**A target band gap among crystals of four elements**

The task: find, among 9 crystals of four elements, a crystal whose band gap is 2.01 eV within 0.08 eV. We run PBE+D3 in ABINIT, one candidate at a time. Structure relaxation was done first, with PBEsol, and the values here build on those structures.

Here is the mean atomic mass of every candidate, which we know beforehand.

```
candidate         mean atomic mass (u)
MgZn2CdO4 (P3m1)                 41.43
SiGeN2O (Cm)                     28.95
MgSnCS (R3m)                     46.77
AlGaInSb3 (Imm2)                 96.13
ZnHgSeS (P3m1)                   94.25
ZnHgSnS4 (I-4)                   73.27
CdHgSeS (R3m)                   106.01
SiGe2SnO8 (Immm)                 35.00
ZnHgSnSe4 (I-4)                 100.08
```

The choice follows a trend seen for crystals of four elements. Earlier results show that a higher mean atomic mass mostly comes with a smaller band gap.

We start with ZnHgSeS: 0.00 eV. The result falls short, so we pick MgSnCS, whose mean atomic mass is lower at 46.77 u. We get 0.00 eV. That is too low, so the next pick has a lower mean atomic mass: SiGeN2O, at 28.95 u. It gives 3.60 eV. The linear estimate from the last two results is a mean atomic mass of about 36.82 u. Of those left, SiGe2SnO8 is nearest at 35.00 u: 1.97 eV. The search stops with this crystal, since it is the one we were looking for.